### Setting the lattice parameter c of GaAu4Pb (R3): a search over pressure

The question is which pressure brings the lattice parameter c of GaAu4Pb (R3) to 13.43 Å, within 0.02 Å. Calculations with PBEsol in VASP answer it. Runs are available only at 0, 3, 6 and 12 GPa.

The search begins at 0 GPa, with a result of 13.58 Å. Current result: too high. Because pressure usually shortens the lattice parameters, the search moves to 6 GPa. Result: 13.34 Å.

The last two runs, joined by a straight line, put the target near 3.8 GPa. The run at 3 GPa, the closest setting available, gives 13.44 Å. This is within tolerance. The search ends.